At what biaxial strain in the (010) plane does Na5LiS6 (Amm2) reach a volume per atom of 21.913 Å³, within 0.040 Å³? Calculations with PET-MAD-S 1.6 in UPET can answer that, as follows. Runs can be set up at 0, +0.8, +1.6 and +2.4 %, but not at any setting other than these.

A first run at 0 % comes out at 21.425 Å³.

Here it helps to recall that stretching a crystal usually gives it more volume. The value is currently too low, so the next run uses +1.6 % and gives 21.938 Å³.

That falls within the tolerance around the target, which ends the search.